Our aim was to identify, among 13 crystals that contain niobium, a crystal with a formation energy of -2.8232 eV/atom to within 0.1000 eV/atom. Each candidate's formation energy was calculated in turn with PBEsol in the unnamed code. Previous calculations provide the mean nearest-neighbour distance for all candidates, which are summarised in the table that follows.

| candidate | structure | mean nearest-neighbour distance (Å) |
|---|---|---|
| HfTa2Nb2C5 | Cm | 2.222 |
| Nb7W | I4/mmm | 2.809 |
| NbMo3 | Immm | 2.724 |
| Nb3Sb2 | R-3m | 2.854 |
| NbAl5Rh4 | P4/mmm | 2.592 |
| TiNbO4 | Pc | 1.983 |
| ZrNbTe2Se2 | P2/m | 2.683 |
| Hf2TiNbSi4 | Pm | 2.521 |
| Nb3Ge | Pm-3n | 2.628 |
| TiNbCo8W2 | P3m1 | 2.436 |
| Ba2HfNbO6 | P4/mmm | 2.217 |
| Nb3Sn | Pm-3n | 2.707 |
| TiNbMo2N4 | P3m1 | 2.139 |

The selection was guided by the trend seen earlier for crystals that contain niobium, in which a larger mean nearest-neighbour distance mostly comes with a higher formation energy.

We began with ZrNbTe2Se2 and obtained a formation energy of -0.8431 eV/atom. That was higher than wanted, so the search continued with TiNbMo2N4, which has a smaller mean nearest-neighbour distance at 2.139 Å. Its result was -1.0125 eV/atom. With the value above the target, we moved to TiNbO4, whose mean nearest-neighbour distance of 1.983 Å is smaller, and found -2.8575 eV/atom. With this result the sought crystal had been found, and no further candidates were examined.